The task: find one of 9 crystals of space group Cm whose effective hole mass is 0.668 mₑ, within 0.020 mₑ. We calculate candidates one by one with PBEsol in Quantum ESPRESSO.

Earlier work gives us the band gap for all candidates. The table collects them.

```
candidate,band gap (eV)
AlGaIn3N5,0.39
Mg3PbTe2Se2,1.60
Sc2AlN3,1.28
Al4Ga2As5P,1.03
Al2In3As2P3,0.88
Al3Ga2Sb2As3,0.82
Sc3AlIn3N7,1.30
Al3Ga2AsP4,1.41
Al3Ga2P4N,1.03
```

We draw on earlier results for crystals of space group Cm. In these, a larger band gap mostly means a larger effective hole mass. That steers the choice.

Al2In3As2P3 goes first. It gives 0.176 mₑ. The result lies below the target. The next candidate needs a larger band gap. We take Al3Ga2AsP4 (1.41 eV) and get 0.267 mₑ. Below the target. Next comes Mg3PbTe2Se2, with a larger band gap of 1.60 eV. It gives 0.676 mₑ. This is within the tolerance of the target, and the search stops after three runs.